We want the band gap of Ba2SrTi3O9 (Cm) to be 2.152 eV, within 0.009 eV. The question is which biaxial strain in the (001) plane gives this. Calculations with PBEsol in GPAW 26.7.0 answer it. The allowed settings are 0, +0.75, +1.5 and +2.25 %. We cannot run a calculation at any other setting.

The first run is at 0 %. It gives 2.062 eV.
Step 2. The value from the first run is too low. That run used an end setting, so all remaining settings lie on one side of it. We take +0.75 % next. The result is 2.067 eV.
The direction was right. The step was too small. A run at +1.5 % gives 2.147 eV.
This value is close enough to the target of 2.152 eV. The search stops here.